In this example we had 12 crystals that contain indium and wanted to find one with a bulk modulus of 109 GPa, within 2 GPa. We calculated the bulk modulus with r2SCAN in VASP, one candidate at a time.

The volume per atom of each candidate was already known from earlier calculations. We listed these values in the table below.

| candidate | structure | volume per atom (Å³) |
|---|---|---|
| In4Sb3P | P-4m2 | 32.659 |
| GaInCdSiAs4 | I-4 | 24.714 |
| In4SbP2N | Pmm2 | 24.662 |
| In4SbAsP2 | Pmm2 | 28.622 |
| In2AsP | Pmn2_1 | 27.065 |
| In2CdSe4 | spinel | 26.783 |
| AlInSbAs | P3m1 | 28.750 |
| In2Pt | antifluorite | 21.954 |
| In2AsN | P-4m2 | 21.351 |
| Ba2InOsO6 | Fm-3m | 14.050 |
| GaInP2 | R3m | 22.957 |
| In4AsN3 | P-43m | 18.414 |

We used a trend seen in earlier results for crystals that contain indium: those with a larger volume per atom mostly had a lower bulk modulus. This guided which candidate we picked. Our first calculation was for In2CdSe4, which gave 61 GPa. Since the value was too low, the next candidate needed a smaller volume per atom. We took In4AsN3 (18.414 Å³), which gave 108 GPa. That was close enough, and we had found the crystal we were after.